To find out which pressure brought the Fermi velocity of TiRu (CsCl type) to 6.41 ×10⁵ m/s (within 0.01 ×10⁵ m/s), I did a series of calculations in FLEUR MaX-R8.1 with LDA. Before these runs, the structures had already been relaxed with PBE. The calculations could only be run at 0, 1.5, 3 and 4.5 GPa.

I started at 0 GPa, which gave 6.36 ×10⁵ m/s. The result from the first run, made at an end setting, was too low. Because no setting existed past that end, the search could only continue in one direction, and 1.5 GPa gave 6.42 ×10⁵ m/s. Since that was close enough to 6.41 ×10⁵ m/s, no further runs were needed. By interpolation between the runs, the value of exactly 6.41 ×10⁵ m/s corresponded to roughly 1.25 GPa.